For InP (zinc blende), the question is which share of P replaced by Sb yields a Young's modulus of 57.8 GPa within 1.0 GPa. Calculations with r2SCAN, carried out in VASP, provide the answer. No settings other than 0, 25, 50, 75 and 100 % were considered in the runs.

Starting at 25 %, the result is 78.3 GPa.

The value lies above the target. Since one run alone cannot show the direction, we try 75 % next and obtain 61.4 GPa.

The last step went in the right direction but not far enough, so the next run goes further, to 100 %. It gives 55.8 GPa.

No available setting meets the target of 57.8 GPa within the tolerance. The results for the neighbouring settings 75 % and 100 % bracket it, but both miss. Of the two, 100 % comes closest, giving 55.8 GPa, and linear interpolation places the target at roughly 91 %.

The runs discussed so far are gathered below, arranged in the sequence in which they were performed.

| share replaced (%) | Young's modulus (GPa) |
|---|---|
| 25 | 78.3 |
| 75 | 61.4 |
| 100 | 55.8 |